In this exercise, we search 15 crystals of two elements for one with a band gap of 0.4 eV, to within 0.1 eV. Each candidate is calculated separately with HSEsol in the unnamed plane-wave code. All calculations start from structures relaxed beforehand with PBE.

The table below lists the mean atomic mass of each candidate, which is already known.

```
candidate    structure  mean atomic mass (u)
OsO3         ReO3 type                 59.56
TiO2          I4_1/amd                 26.62
SiGe       zinc blende                 50.36
Nb2S5             Pbam                 49.44
Ag2S             Pn-3m                 82.60
FeO           P4_2/mmc                 35.92
Nb2S5             Cmmm                 49.44
SiC             P6_3mc                 20.05
WO2             rutile                 71.95
SiGe3             P2/m                 61.49
TiO2          P4_2/mnm                 26.62
GaN            WC type                 41.87
TiO2          fluorite                 26.62
TiO2              Pnma                 26.62
SiGe            P6_3mc                 50.36
```

For crystals of two elements, a higher mean atomic mass mostly goes with a smaller band gap, according to earlier results. This helps us decide which candidate to try. We start with TiO2 (fluorite). Its band gap is 2.5 eV. The value is too high, so we choose SiGe (zinc blende), which has a higher mean atomic mass of 50.36 u. The calculation gives 1.1 eV. Drawing a straight line through the last two points, we expect the target at a mean atomic mass of about 62.23 u. We pick SiGe3, whose mean atomic mass of 61.49 u is nearest, and get 0.4 eV. The result is within the tolerance, and this crystal is the one the search was after.